### Finding the pressure that gives NiSi (Pnma) the wanted lattice parameter a

To find the pressure that brings the lattice parameter a of NiSi (Pnma) to 5.1010 Å, within a tolerance of 0.0050 Å, a sequence of PET-MAD-S 1.6 calculations was run with UPET. In practice this question can only be addressed at 0, 2.5, 5 and 10 GPa, since these are the only settings at which runs are possible.

At 0 GPa, the initial calculation yields 5.1432 Å. The result so far was too high, and since pressure usually shortens the lattice parameters, the next run used 5 GPa, which gave 5.0982 Å. Since this meets the target of 5.1010 Å within the tolerance, the search ended here, having required two runs in all.